Determination of the biaxial strain in the (001) plane at which Mg3ZnO4 (P4/mmm) reaches a specified volume per atom

At which biaxial strain in the (001) plane does the volume per atom of Mg3ZnO4 (P4/mmm) come to 9.21 Å³, to within 0.01 Å³? Calculations with PET-MAD-S 1.6 in UPET are used to answer this. Calculations are available only at the following settings: -2.4, -1.6, -0.8 and 0 %.

The initial setting is 0 %, and the corresponding result is 9.39 Å³. So far the result is too high. It is known that stretching a crystal usually gives it more volume. The search therefore moves to −1.6 %, which yields 9.21 Å³. This lies within the tolerance around the target of 9.21 Å³, and the search ends after two runs.